Searching among crystals of space group P6_3/mmc for a chosen effective electron mass

Calculations with PBEsol in CP2K 2026.2, made one candidate at a time, are used to find which of 8 crystals of space group P6_3/mmc reaches an effective electron mass of 0.13 mₑ, within 0.01 mₑ. Earlier calculations already give the minimum direct gap of each candidate, as the table below shows.

```
candidate  minimum direct gap (eV)
AlInS3                       1.013
LiInO2                       1.799
BaPdO3                       1.551
LiGaC                        1.655
Zr2SN2                       1.551
LiBC                         1.324
YIn3C3                       0.480
LiAlC                        2.152
```

Looking at earlier results for crystals of space group P6_3/mmc, a larger minimum direct gap generally comes with a larger effective electron mass. This trend, limited to crystals of space group P6_3/mmc, shapes the search.

Beginning with Zr2SN2, we obtain an effective electron mass of 0.41 mₑ. The last result is too high. Going to a smaller minimum direct gap means AlInS3, with 1.013 eV, and its result is 0.13 mₑ. With that result, the search has found its crystal, after two runs.